We have 13 crystals that contain ruthenium and want the one with a density of states near the Fermi level of 0.998 states/eV per atom, allowing 0.030 states/eV per atom. The density of states near the Fermi level is calculated with PBEsol in Quantum ESPRESSO for one candidate at a time. The table below lists the mean atomic mass of each candidate, which is already known.

```
candidate,structure,mean atomic mass (u)
TiRuBi2O6,P4/mmm,66.29
Co2Ir2Ru,I4/mmm,120.68
CuRuMo2,P4mm,89.13
Nb3RuN4,P3m1,54.48
RuMoN2,R-3m,56.26
Al4RuMo,Cmmm,50.82
RuMoSi,half-Heusler,75.03
ZrRu2N3,I4/mmm,55.90
PtRu3,Cu3Au type,124.57
Zr2HfRuN2,Amm2,81.67
NiRuSi4,P4/mmm,45.35
Al4CuRu,I422,45.42
TiRuSi2,Pmn2_1,51.28
```

To choose the next candidate, we use a trend seen in earlier results for crystals that contain ruthenium: those with a higher mean atomic mass mostly have a higher density of states near the Fermi level. We start with Al4RuMo. Its density of states near the Fermi level is 0.912 states/eV per atom. Too low. Next is RuMoN2, whose mean atomic mass is higher, at 56.26 u. Its result is 0.671 states/eV per atom. This goes against the rule of thumb: RuMoN2 takes us further from the target. Clearly the mean atomic mass is not the only factor, and the search goes on. We need a higher result, which points to a higher mean atomic mass. CuRuMo2, with 89.13 u, gives 1.006 states/eV per atom. The result is within the tolerance, and this crystal is the one the search was after.